Calculations with PBE+D3(BJ) in VASP, one candidate at a time, are to find which of 8 crystals of space group R3m that contain oxygen has a maximum zone-centre phonon frequency without LO shift of 728 cm⁻¹ within 20 cm⁻¹. The table below lists the mean nearest-neighbour distance of every candidate, taken from earlier calculations.

| candidate | mean nearest-neighbour distance (Å) |
|---|---|
| LiPO3 | 1.561 |
| LiAsO3 | 1.711 |
| As2Te2O | 2.610 |
| AlGaO3 | 1.858 |
| ScAlO3 | 1.977 |
| CeZrS2O2 | 2.362 |
| PtSO | 2.209 |
| PdSO | 2.193 |

Among crystals of space group R3m that contain oxygen, a larger mean nearest-neighbour distance has mostly come with a lower maximum zone-centre phonon frequency without LO shift in earlier results, which guides the selection. For PdSO, the first candidate, the maximum zone-centre phonon frequency without LO shift comes out as 448 cm⁻¹. This result is too low, so a crystal with a smaller mean nearest-neighbour distance is taken next: AlGaO3, with a mean nearest-neighbour distance of 1.858 Å. It gives 721 cm⁻¹. The crystal sought is thus found, its value meeting the target of 728 cm⁻¹ within the tolerance.